The task is to find a crystal with a substitution energy of 6.736 eV, within 0.100 eV. There are 13 cadmium-doped crystals to choose from. We calculate them one by one with MACE-MPA-0 in MACE 0.3.16. For each candidate, earlier calculations provide the change in volume per atom. The following table collects them.

| candidate | crystal structure | defect | change in volume (%) |
|---|---|---|---|
| Ga2CuAgSe4 | I-4 | Cd-doped, cell of 32 atoms | 0.7 |
| Nb6BiSb | Pm-3 | Cd-doped, cell of 32 atoms | 0.2 |
| Cu2ZnSnS4 | Pmn2_1 | Cd-doped, cell of 32 atoms | 1.6 |
| Ga2InCuO4 | P-6m2 | Cd-doped, cell of 32 atoms | 2.8 |
| CaMgNi4 | F-43m | Cd-doped, cell of 24 atoms | 0.7 |
| KAg2SbS4 | I-42m | Cd-doped, cell of 32 atoms | 1.0 |
| Mg5Al3 | Amm2 | Cd-doped, cell of 64 atoms | 0.4 |
| TiNbAl6 | P4/mmm | Cd-doped, cell of 32 atoms | 1.8 |
| MgTiBi2S6 | R3 | Cd-doped, cell of 30 atoms | -2.0 |
| Hf2ZnCuSi4 | P-4m2 | Cd-doped, cell of 32 atoms | 1.5 |
| AlGa3O6 | R3 | Cd-doped, cell of 40 atoms | 3.8 |
| AlGa2N3 | Immm | Cd-doped, cell of 30 atoms | 3.2 |
| Li7Sn2 | Cmmm | Cd-doped, cell of 36 atoms | 1.3 |

For cadmium-doped crystals, earlier results link change in volume per atom and substitution energy. Where the change in volume per atom is larger, the substitution energy is mostly higher too. This helps us pick candidates.

The first candidate is Cd-doped MgTiBi2S6. Its substitution energy comes out as 0.151 eV. Too low. We need a larger change in volume per atom, so we take Cd-doped AlGa2N3 (3.2 %). It gives 1.965 eV. This lies below the target. So we move to a larger change in volume per atom. Cd-doped AlGa3O6 has 3.8 % and gives 6.789 eV. The result is close enough to 6.736 eV, and the search stops here.